Finding the strain along [111] under uniaxial stress at which InSb (zinc blende) reaches a target mean nearest-neighbour distance

The aim of this numerical experiment is to find the strain along [111] under uniaxial stress at which the mean nearest-neighbour distance of InSb (zinc blende) reaches 2.876 Å, within 0.001 Å, using PBE calculations in ABINIT. Within the present set of calculations, the setting can take only the values -1.2, 0, +1.2 and +2.4 %, and values in between are not accessible.

Starting at 0 %, we obtain 2.873 Å. As the current result is too low and stretching a crystal usually moves its atoms apart, the search continues on the side this indicates, with +1.2 %. That run gives 2.876 Å. With this value inside the tolerance, the search is complete after two runs.